Our question concerns Al2Ga3InAs6 (P31m): what biaxial strain in the (0001) plane brings its minimum direct gap to 1.25 eV, give or take 0.02 eV? To find out, we run HSE06@PBE calculations in GPAW 26.7.0. The crystal structures used here had been relaxed beforehand with PBEsol. Keep in mind that runs are available only at -0.8, 0, +0.8 and +1.6 %, so the answer has to be one of these values.

At 0 %, where we start, the calculation gives 1.16 eV. The value lies below the target. Since one run does not show the direction, we try -0.8 % next, which gives 1.25 eV. That is close enough to the target of 1.25 eV, and the search stops after two runs.